We want the biaxial strain in the (110) plane at which the Fermi velocity of ZrC (rock salt) comes to 5.421 ×10⁵ m/s, give or take 0.004 ×10⁵ m/s. Calculations with PBE in FLEUR should tell us. The geometries were taken as relaxed with r2SCAN, a different method from the one used for these results. We can run the calculations at 0, +0.8, +1.6 and +2.4 % and at no other settings.

Our first run is at 0 %. It comes out at 5.618 ×10⁵ m/s. Run one was already at the end of the range, and the value was too high. That leaves one direction to go, so the next run used +1.6 %. Result: 5.432 ×10⁵ m/s. The step helped but did not reach the target, so the next run goes further, to +2.4 %. It comes out at 5.422 ×10⁵ m/s. That is inside the tolerance, so the search stops here after three runs.